At which thickness of a film with (100) faces does IrO2 (rutile) have a mean nearest-neighbour distance of 1.943 Å? A deviation of up to 0.001 Å is accepted. The search uses PBEsol calculations run in Quantum ESPRESSO. The set of accessible settings is limited to 4.5, 9, 13.5 and 17.9 Å.

At 17.9 Å, the first run gives 1.953 Å. Run 1 used the outermost setting. The value was above the target. Settings past this end do not exist. The search therefore continues inward with 13.5 Å. This run gives 1.952 Å. The last change helped but fell short. The next setting, 9 Å, lies further in the same direction. It gives 1.946 Å. The last step went the right way but not far enough. The next run is at 4.5 Å, further on. It gives 1.944 Å. The tolerance is met. The search concludes with four runs in total.